## Matching a target elastic constant C13 within a set of crystals that contain copper

Which of 10 crystals that contain copper has an elastic constant C13 of 24.7 GPa, within 4.0 GPa? The elastic constant C13 is calculated with PET-OMat-S in UPET 0.3.1 for one candidate at a time.

Volume per atom from earlier calculations, by candidate:

| candidate | structure | volume per atom (Å³) |
|---|---|---|
| CoCu4Ag2Rh | P4/nmm | 13.573 |
| Cu3Pd2 | R-3m | 13.392 |
| CoCu2Pt2 | R3m | 13.438 |
| MgZrCu2O4 | P-6m2 | 12.480 |
| Al2NiCu5 | R-3m | 12.202 |
| Al6CuPt | P4/mmm | 15.060 |
| Al2Ni5Cu | I4/mmm | 11.365 |
| AlCu3Pt | R3m | 13.366 |
| K4CuAs2 | R-3m | 36.341 |
| NaCuHgTe2 | P-4m2 | 29.470 |

Among crystals that contain copper, a larger volume per atom mostly goes with a lower elastic constant C13, according to earlier results. The search uses this.

1. Candidate 1, Al2Ni5Cu: elastic constant C13 153.7 GPa.
2. Too high. Next is K4CuAs2, with the larger volume per atom of 36.341 Å³, giving 7.5 GPa.
3. Below target. Al6CuPt, whose volume per atom is smaller at 15.060 Å³, gives 64.0 GPa.
4. By a linear estimate from the last two results, the target lies at about 29.863 Å³ in volume per atom. Next is NaCuHgTe2 (29.470 Å³): 25.3 GPa.

This crystal is the one sought. Search complete.